**Finding a target surface energy among films that contain gallium**

Among 8 films that contain gallium, the task is to find one with a surface energy of 0.9 J/m², within 0.1 J/m². Candidates were run with CHGNet 0.3.0+D3(BJ) in the chgnet package, one by one. Previous calculations already provide the mean nearest-neighbour distance for all candidates. They are collected in the table.

| candidate | crystal structure | film | mean nearest-neighbour distance (Å) |
|---|---|---|---|
| AlGa4InN6(010) | Cm | 4.9 Å | 1.90 |
| Ga2Se3(0001) | P6_122 | 16.0 Å | 2.42 |
| Al4GaAs5(100) | Imm2 | 4.0 Å | 2.40 |
| Ga2O3(0001) | R-3c | 4.5 Å | 1.84 |
| Ga3AlAs4(11-20) | P3m1 | 4.1 Å | 2.42 |
| Al2Ga2SbAsP2(010) | Cm | 8.0 Å | 2.38 |
| Al2GaAsP2(11-20) | P3m1 | 7.9 Å | 2.34 |
| GaP(110) | zinc blende | 9.6 Å | 2.34 |

Earlier results for films that contain gallium show that those with a larger mean nearest-neighbour distance mostly have a lower surface energy. This guides the choice of the next candidate. The first candidate is Ga2Se3(0001), whose surface energy comes out at 0.2 J/m². That is too low, so a crystal with a smaller mean nearest-neighbour distance comes next: Ga2O3(0001), with a mean nearest-neighbour distance of 1.84 Å. It gives 0.9 J/m². This crystal is the one we were looking for, so the search stops here.